Sought: the share of Sr replaced by Ca that brings the lattice parameter c of Sr2BrN (R-3m) to 20.5071 Å, within 0.0700 Å. Each run uses PBEsol in VASP 6.6.1. The available settings are 0, 25, 50, 75 and 100 %. No other setting can be run.

At 25 %, the first calculation gives 21.5623 Å.
Since the result is too high and a single run says nothing about direction, 50 % is tried next. The result is 21.3471 Å.
The step helped but fell short. Further on, at 75 %, the result is 20.8825 Å.
By a straight line through the last two runs, the target lies at about 95 %. Taking the nearest setting, 100 %, the result is 20.4649 Å.
This is within the tolerance. The search is complete after four runs.

Taken together, the runs form the sequence shown in the table below, from first to last.

| share replaced (%) | c (Å) |
|---|---|
| 25 | 21.5623 |
| 50 | 21.3471 |
| 75 | 20.8825 |
| 100 | 20.4649 |